**Setting the lattice parameter a of GaInCu2O4 (P-3m1) by varying the share of Ga replaced by Sc**

The aim is a lattice parameter a of 3.18 Å for GaInCu2O4 (P-3m1), within 0.01 Å. The share of Ga replaced by Sc required is searched for with PBEsol in VASP. Calculations are available for 0, 33.3, 66.7 and 100 % only.

The first calculation, at 0 %, results in 3.14 Å.

A value that is too low was obtained in the first run, which used the extreme setting. Only one side is therefore left, and 33.3 % is run next, giving 3.18 Å.

This result lies within the tolerance, so no further runs are made.